# Finding a target band gap among crystals that contain gallium

Sought is a crystal among 12 crystals that contain gallium whose band gap is 2.634 eV (within 0.100 eV). Candidates are calculated one after the other with PBE+D3(BJ), using VASP. All structures had been relaxed beforehand, with PBE. The mean atomic mass is already known for each candidate and is listed below.

```
candidate           mean atomic mass (u)
Al2Ga2SiGeO10 (P1)                  28.4
InGaZnO4 (R3m)                      44.8
GaAlAs2 (P4/mmm)                    61.6
GaCuSe2 (I-42d)                     72.8
BaGa2As2 (P2_1/c)                   85.3
Cs2GaAgCl6 (P-3m1)                  65.6
BeGa2O4 (P2_1/m)                    30.4
Ca4LiGaAs4 (Cm)                     53.7
Ga2In3As2P3 (Cm)                    72.7
Ga3AlAs4 (Amm2)                     67.0
Ga4BiSb3 (Amm2)                    106.6
Ga2Se3 (Cc)                         75.3
```

Earlier results for crystals that contain gallium show that those with a higher mean atomic mass mostly have a smaller band gap. This was used to guide the choice of candidates.

The search is started with Cs2GaAgCl6. Its band gap is found to be 2.344 eV.

Too low a value is found, so the search moves to a lower mean atomic mass. For GaAlAs2, with 61.6 u, 0.000 eV is obtained.

The rule of thumb is not followed by GaAlAs2, whose result lies further from the target. Other factors than the mean atomic mass must play a part, and the search is continued. With the result below the target, BeGa2O4 is calculated next, as its mean atomic mass of 30.4 u is lower. This yields 2.607 eV.

This crystal matches the target of 2.634 eV within the tolerance and is taken as the result of the search.